We sought the crystal among 11 crystals that contain niobium whose formation energy is −0.5842 eV/atom, within 0.0800 eV/atom. The formation energy was calculated for one candidate at a time with PBE in the unnamed code. The mean nearest-neighbour distance of each candidate is known from earlier calculations and is listed below.

```
candidate    structure  mean nearest-neighbour distance (Å)
NbGeO4            Cmmm                               1.9436
NbCo3Ir3Mo          Pm                               2.6015
Nb2MnFe         P4/mmm                               2.6525
Ba3MgNb2O9       P-3m1                               2.1776
NbCu3Se2S2        Cmm2                               2.3665
NbCo3Ru3Mo          Pm                               2.5862
Zr2TiNbSi4        Pmmm                               2.6422
Nb2S5             Cmmm                               2.3973
HfTa3Nb2N6          Cm                               2.1923
Ta2NbSi2Ge4       C222                               2.6252
ZrNbPb2O6       P4/mmm                               2.2221
```

For crystals that contain niobium, earlier results indicate that the formation energy is mostly higher where the mean nearest-neighbour distance is larger. The choice of candidates follows this trend. HfTa3Nb2N6 was calculated first and gave a formation energy of −1.0584 eV/atom. To raise the result, the next candidate needed a larger mean nearest-neighbour distance. NbCu3Se2S2, with 2.3665 Å, gave −0.5787 eV/atom. The search ended with NbCu3Se2S2, which gave −0.5787 eV/atom and met the target of −0.5842 eV/atom.